**Selection of films with (110) faces by electron affinity**

Which of 8 films with (110) faces has an electron affinity of 5.724 eV, within 0.060 eV? The electron affinity is calculated for one candidate at a time with RPBE in SIESTA. The table lists the mean nearest-neighbour distance of each candidate as obtained in earlier calculations.

```
candidate      crystal structure                   film  mean nearest-neighbour distance (Å)
SiGeO4(110)               I4_1md                  4.3 Å                                1.773
Sn4PbTe5(110)             I4/mmm                  9.7 Å                                3.189
AlN(110)             zinc blende                 10.9 Å                                1.874
KNaAu2(110)               P4/mmm                  5.3 Å                                3.146
BSb(110)             zinc blende                  3.7 Å                                2.232
LuN(110)               rock salt                 10.1 Å                                2.257
ZrSiO4(110)             I4_1/amd                  4.7 Å                                1.755
TiO2(110)                      –  8 Å, O at the surface                                1.836
```

For films with (110) faces, earlier results indicate that the electron affinity mostly falls as the mean nearest-neighbour distance rises: a larger mean nearest-neighbour distance usually means a smaller electron affinity. This informs the selection.

1. AlN(110) is taken first and gives 2.933 eV.
2. Since the value is too low, SiGeO4(110) follows, with its smaller mean nearest-neighbour distance of 1.773 Å. The result is 5.687 eV.

This crystal is therefore the one sought, and the search ends.